We search 11 crystals of three elements for a transverse speed of sound of 3.547 km/s, within 0.070 km/s, calculating one candidate at a time with PET-OMAD-S in UPET. Earlier calculations give the volume per atom of each candidate:

```
candidate	structure	volume per atom (Å³)
Si4SnC5	R3m	11.41
MgHfSb2	R-3m	24.78
TaNb2C3	I4/mmm	11.00
HfInCu2	Heusler	15.76
TaSiC2	R3m	12.20
K7NaS4	P-43m	31.69
CdNi3C	Pm-3m	11.03
NbAl2Ru3	P-3m1	13.94
Al2Cu5Rh	R-3m	12.25
Ta2Si3Ge	Amm2	14.78
B4Sb3P	P-43m	16.00
```

Within crystals of three elements, earlier results link a larger volume per atom to a lower transverse speed of sound in most cases. This points the search to the next candidate.

For MgHfSb2, calculated first, the result is 1.661 km/s.

The last value is too low. A smaller volume per atom points to NbAl2Ru3, at 13.94 Å³, which gives 3.530 km/s.

That settles the search: this crystal is the one wanted.